**Selecting from crystals of three elements by minimum direct gap**

The question is which of 11 crystals of three elements comes within 0.20 eV of a minimum direct gap of 6.79 eV. Calculations with PBE in FLEUR check one candidate at a time. The geometries are those relaxed beforehand with PBEsol.

Already known for each candidate is the mean atomic mass, listed here:

```
candidate  structure  mean atomic mass (u)
BaTiO3          P4mm                 46.64
Al2GaSb3       I-4m2                 81.49
In2CdS4       spinel                 67.18
LaCuS2        P2_1/c                 66.64
K2HfF6          C2/c                 41.19
Lu2Ti2O7       Fd-3m                 50.70
AlIn3N4        P-43m                 53.43
CsRbF2        P4/mmm                 64.09
SiSn3C4        P-43m                 54.03
LaTaO4         P-4m2                 63.98
Mg4CdS5        I-4m2                 36.99
```

Among crystals of three elements, earlier results show that a higher mean atomic mass mostly goes with a smaller minimum direct gap. This guides the choice.

For Al2GaSb3, the first candidate, the calculation gives 0.74 eV. The result falls short of the target. We move to a lower mean atomic mass and pick K2HfF6 (41.19 u), which gives 6.79 eV. The result matches the target of 6.79 eV within the tolerance. This is the crystal the search looks for.